We look for the share of Ga replaced by Al that gives Ga5P4N (Imm2) a density of 4.42 g/cm³, within 0.10 g/cm³. Each run is a PBEsol calculation in VASP 6.6.1. Runs were possible at a fixed set of settings only. These were 0, 20, 60, 80 and 100 %.

The search begins at 80 %, with a result of 2.88 g/cm³. The result is below the target. We need a second point to learn the direction. At 100 %, we get 2.52 g/cm³. The step took us further from the target. So we turn around and try 60 %. It yields 3.30 g/cm³. Draw a straight line through the last two points. It reaches the target near 3 %. At 0 %, the nearest option, the result is 4.47 g/cm³. This is close enough to the target of 4.42 g/cm³. The search stops after four runs.